Ca2ZrSnO6 (Fm-3m): pressure required for a given density

We seek the pressure that brings the density of Ca2ZrSnO6 (Fm-3m) to 5.02 g/cm³, within 0.02 g/cm³, using rigid-ion Morse calculations in LAMMPS 22 Jul 2025. Only the settings 0, 5, 10, 15 and 20 GPa are available for calculation.

First run, at 0 GPa: 4.76 g/cm³. The value so far is too low. Since pressure raises the density, the next setting is 5 GPa, on the side this indicates. It gives 4.89 g/cm³. A straight line through the last two runs reaches the target at about 10.0 GPa. The nearest available setting is 10 GPa, which gives 5.01 g/cm³. The target is 5.02 g/cm³, and this result is within the tolerance. Total: three runs.